## A target mean nearest-neighbour distance among crystals that contain selenium

The task is to find which of 13 crystals that contain selenium has a mean nearest-neighbour distance of 3.084 Å, within 0.020 Å. The mean nearest-neighbour distance is calculated for one candidate at a time with PBE+rVV10L in VASP 6.6.1. The known mean atomic mass of the candidates is as follows.

| candidate | structure | mean atomic mass (u) |
|---|---|---|
| GeSb2Te2Se2 | R3m | 104.18 |
| Mo2TeSeS2 | P3m1 | 77.10 |
| WMoTe2SeS | P3m1 | 107.67 |
| TiWTe2Se2 | P3m1 | 107.47 |
| W2TeSe3 | P3m1 | 122.03 |
| ZrHfSe4 | P4/mmm | 97.60 |
| SnPb3Se4 | Pm-3m | 132.02 |
| TiMoTe2Se2 | P-6m2 | 92.83 |
| Cd2TeSe | P4mm | 107.85 |
| Zn6Te3SeS2 | P31m | 76.51 |
| ReSeS | P-3m1 | 99.08 |
| PbSe | rock salt | 143.09 |
| WMoTe2Se2 | P3m1 | 115.49 |

In crystals that contain selenium, the mean nearest-neighbour distance is mostly larger when the mean atomic mass is higher, as earlier results show. The search uses this trend to pick candidates.

Calculation of GeSb2Te2Se2 comes first and gives 2.901 Å. With the value too low, W2TeSe3 follows, with a higher mean atomic mass of 122.03 u. It yields 2.578 Å. The rule of thumb fails for W2TeSe3, whose result is further from the target. Other factors besides mean atomic mass play a part, and the search continues. To raise the result, the search moves to a higher mean atomic mass, choosing PbSe (143.09 u). Its result is 3.087 Å. The value meets the target 3.084 Å within the tolerance, so this crystal is the result of the search.